Setting the biaxial strain in the (001) plane for a given strain normal to the plane of AlGaAg2Se4 (I-4)

This page records a search for the biaxial strain in the (001) plane that gives AlGaAg2Se4 (I-4) a strain normal to the plane of 1.313 %, within 0.200 %. All runs were made with PBEsol in VASP 6.6.1. Runs may be carried out at -1.6, -0.8, +0.8 and +1.6 %, and at no other settings.

A first run at -1.6 % gives 2.335 %.

Because a crystal that is stretched in a plane usually gets thinner across it, a value that is too high indicates on which side the next setting should lie. The setting +0.8 % was taken and yielded -1.192 %.

Linear estimation from the last two runs points to about -0.90 %, so -0.8 % is used as the nearest setting. This yields 1.175 %.

The target of 1.313 % is reached within the tolerance. No further settings were tried.

The runs are summarised below in the order in which they were made.

| strain (%) | normal strain (%) |
|---|---|
| -1.6 | 2.335 |
| 0.8 | -1.192 |
| -0.8 | 1.175 |